Question: at which pressure does the Debye temperature of ZrB2 (P6/mmm) reach 882 K, within 2 K? Calculations with PET-OMAD-S in UPET answer it. Runs are possible only at 0, 2.5, 5, 7.5 and 10 GPa.

At 0 GPa, the first run gives 863 K. The opening run took the outermost setting and fell short of the target. This leaves a single direction open. Moving to 2.5 GPa gives 873 K. A straight line through the last two runs reaches the target at about 4.8 GPa. The nearest available setting, 5 GPa, gives 883 K. This is within tolerance of the target, so the search ends.